The density of ZrNb2MoN4 (P-3m1) should come to 8.068 g/cm³, within 0.020 g/cm³. The question is which biaxial strain in the (11-20) plane achieves this. Runs with PBEsol in VASP are used to find out. The search is limited to -2, -1, 0, +1 and +2 %. Runs cannot be made at any other setting.

First run: at +1 %, the value is 8.178 g/cm³. The value so far is too high. It is known that stretching a crystal usually lowers its density. The next setting is therefore +2 %. It gives 8.072 g/cm³. That is close enough to 8.068 g/cm³. No further runs are needed.